For AlGaB2N4 (R3m), I'm looking for the pressure that gives a lattice parameter a of 2.844 Å ± 0.002 Å, using PET-OMAD-S in UPET 0.3.1. For this check, the available settings are 0, 3, 6 and 9 GPa, so the answer has to come from one of those.

The first calculation, at 9 GPa, gives 2.821 Å. The value so far is too low. Since pressure usually shortens the lattice parameters, the next run goes to 3 GPa, which gives 2.844 Å. Good enough. The search ends here, after two runs in total.